This section concerns the pressure needed for the volume per atom of V3Si (Pm-3n) to reach 12.190 Å³, within a tolerance of 0.030 Å³. I ran r2SCAN calculations in VASP 6.6.1 at successive settings. Calculations can be carried out only at the following settings: 0, 3, 6, 9 and 12 GPa.

The first run, at 0 GPa, gave 12.832 Å³. Given that pressure lowers the volume per atom, and that the value so far was too high, the appropriate next setting was 6 GPa. At this setting I found 12.481 Å³.

A linear estimate from the last two runs places the target near 11.0 GPa. I therefore ran at 12 GPa, the closest setting available, and obtained 12.173 Å³. I consider the search complete at 12 GPa, where I obtain 12.173 Å³. In all, it required three runs.